Finding the pressure that gives TiMoSiC (R3m) a chosen volume per atom

Here the pressure serves as the setting to be tuned. The goal is a volume per atom of 12.845 Å³ for TiMoSiC (R3m), within 0.020 Å³, as calculated with r2SCAN in VASP. The search is restricted to 0, 1.5, 3 and 6 GPa, since runs are possible at these settings alone.

Starting at 0 GPa, the calculation returns 13.053 Å³.

The value obtained so far was too high. It is known that pressure lowers the volume per atom. The next run therefore used 3 GPa, on the side this points to. It gave 12.846 Å³.

The result meets the target of 12.845 Å³ within the tolerance. No further run is needed, and the search ends after two runs.